We're looking among 12 crystals of space group Pmm2 that contain arsenic for one with a density of 9.0 g/cm³, give or take 0.2 g/cm³. Each candidate is calculated with PBEsol in VASP 6.6.1, one after the other.

What we already know for every candidate is the mean atomic mass, listed here.

| candidate | mean atomic mass (u) |
|---|---|
| HfNb2MoAs4 | 95 |
| GaB5As6 | 48 |
| CoPdSbAs | 91 |
| AlGaIn2SbAs3 | 84 |
| CaMgAsI | 67 |
| TaBe2SbAs4 | 78 |
| Nb2WMoAs4 | 96 |
| InBAsN | 54 |
| TaNb3Sb2As2 | 107 |
| LuGaAsP | 88 |
| AlGa5As3P3 | 58 |
| AlGaIn2Sb2As2 | 90 |

So for crystals of space group Pmm2 that contain arsenic, the earlier results suggest a rule: when the mean atomic mass is higher, the density is mostly higher too. We use that to pick candidates.

For the first run we take AlGaIn2Sb2As2 and get 5.3 g/cm³.

We're under the target, so the next candidate should have a higher mean atomic mass. Nb2WMoAs4 has 96 u, and it comes out at 9.6 g/cm³.

A straight line through the last two results puts the target at a mean atomic mass of about 95 u. Of the crystals left, HfNb2MoAs4 comes nearest with 95 u, and it gives 9.1 g/cm³.

So this crystal is the match, and the search ends after three runs.